The aim was to find the strain along [100] under uniaxial stress at which the volume per atom of Ag2AuSn3 (Fmm2) reached 21.05 Å³ within 0.01 Å³. This was determined from PBEsol calculations in VASP. The grid of settings comprised -3, -2, -1 and 0 % only.

At 0 %, the initial calculation yielded 21.19 Å³. Because stretching a crystal usually gives it more volume, and the result up to that point was too high, −1 % was chosen next. It gave 21.12 Å³. A straight line through the last two runs reached the target at about −2.0 %. The nearest available setting was −2 %, which gave 21.05 Å³. With this result inside the tolerance, the search ended.